At what biaxial strain in the (110) plane does the strain normal to the plane of BeS (zinc blende) reach -0.6 % within 0.1 %? Runs with SevenNet-0+D3(BJ) in SevenNet settle this. Calculations are available only at -1.5, -0.75, +0.75 and +1.5 %, so the answer must be chosen from these settings.

At +1.5 %, the starting point, the result is -1.1 %.

It is known that a crystal that is stretched in a plane usually gets thinner across it. The present value is too low, so the search moves to +0.75 % and obtains -0.6 %. The target of -0.6 % is thereby reached within the tolerance, after two runs in total.